The goal is to find, among 11 crystals of the CsCl type, a crystal with a lattice parameter a of 2.79 Å. A deviation of 0.02 Å is accepted. The lattice parameter a of each candidate is computed separately with revTPSS in VASP. Each candidate's mean atomic mass is already known. The table below shows these values.

```
candidate  mean atomic mass (u)
FeCo                       57.4
TiBe                       28.4
ZrOs                      140.7
HfOs                      184.4
RuMo                       98.5
InRh                      108.9
MnPt                      125.0
MnPd                       80.7
TiRh                       75.4
TiOs                      119.0
MnFe                       55.4
```

Earlier results for crystals of the CsCl type show that those with a higher mean atomic mass mostly have a larger lattice parameter a. This trend guides the choice of candidates.

The first candidate is MnPt. Its lattice parameter a comes out as 3.08 Å.

The value is above the target. The next candidate needs a lower mean atomic mass. MnFe has 55.4 u and gives 2.78 Å.

The tolerance is met by this crystal. The search took two runs in total.